Band gap of NaRhO2 (R-3m) as a function of biaxial strain in the (0001) plane

We determine, with LDA in FLEUR, the biaxial strain in the (0001) plane at which NaRhO2 (R-3m) attains a band gap of 1.021 eV to within 0.020 eV. The underlying crystal structures were obtained by relaxation with PBEsol. Calculations are available only at -3, -1.5, 0, +1.5 and +3 %.

At 0 %, the result is 1.149 eV.

Since the result is too high and a single run fixes no direction, +3 % is tried next and gives 0.896 eV.

A linear estimate from the last two runs points to about +1.5 %. We run the nearest setting, +1.5 %, and obtain 1.018 eV.

This meets the target of 1.021 eV within tolerance, ending the search after three runs.